The aim was to find which of 12 crystals of three elements has a band gap of 3.62 eV to within 0.10 eV. Candidates were calculated one after another with VASP at the LAK level. For each candidate, the formation energy obtained in earlier calculations is summarized in the table below.

```
candidate         structure  formation energy (eV/atom)
MnPdSb                I-4m2                     −0.3975
ScBiO3                  R3m                     −2.5103
KPbCl3     cubic perovskite                     −1.7277
Al6AsN5                P31m                     −1.2375
TiNbSi2                R-3m                     −0.2958
HfPbO3                  R3m                     −2.9595
InBP2                   R3m                      0.0662
NbRuMo2               F-43m                     −0.0485
Sc2AsSe                R-3m                     −1.5857
Ga3AlN4                  Cm                     −0.9198
InBiN2               P4/mmm                      0.5883
Be4Se3S               P-43m                     −0.9424
```

Candidates were selected with the help of earlier results for crystals of three elements, which show that a higher formation energy mostly coincides with a smaller band gap.

The search was started with InBiN2, giving 0.00 eV.

As the value was too low, KPbCl3 was taken next because of its lower formation energy of −1.7277 eV/atom. A value of 2.86 eV was obtained.

According to a linear estimate, the target corresponded to a formation energy of about −2.3431 eV/atom. The next candidate was ScBiO3 (−2.5103 eV/atom), which gave 1.56 eV.

With ScBiO3, the result departed from the target despite the rule of thumb, so the formation energy is evidently not decisive on its own. The search was then continued. A crystal with a lower formation energy was required, since the result was too low. For HfPbO3, with −2.9595 eV/atom, the calculation yielded 3.68 eV.

Since this result lies within the tolerance, the search was concluded with this crystal.